# The strain along [100] under uniaxial stress required for a chosen mean nearest-neighbour distance in TiVSi4 (P2/c)

In this exercise, the strain along [100] under uniaxial stress is varied until the mean nearest-neighbour distance of TiVSi4 (P2/c) equals 2.459 Å within 0.001 Å. The values are calculated with LDA using GPAW. Runs may be carried out at -2, -1, 0, +1 and +2 %, and at no other settings.

The calculation at -1 %, our starting point, gives 2.453 Å. Because stretching a crystal usually moves its atoms apart, a result that is too low tells us on which side of the current setting to look. The next run uses +1 % and yields 2.463 Å. A straight line through the last two runs reaches the target at about +0.2 %. The nearest available setting is 0 %, which gives 2.459 Å. This agrees with the target within the tolerance, and the search concludes.